Using CP2K and LDA, we look for the biaxial strain in the (001) plane at which the calculated maximum atomic spin moment of MnCuO2 (P-1) equals 3.714 μB, allowing a deviation of 0.004 μB. All calculations start from structures that were relaxed with r2SCAN in a previous step. The calculations in this exercise can only be run at the following settings: -2, -1, 0, +1 and +2 %.

A first run at 0 % gives a value of 3.760 μB. This is too high, and from a single run we cannot tell which way to go, so we make a second run at +1 %. It gives 3.780 μB. A straight line through the last two runs reaches the target at about −2.3 %. The nearest available setting is −2 %, and it gives 3.716 μB. Since the value now falls within the tolerance, no further runs are needed, and the search finishes after three runs.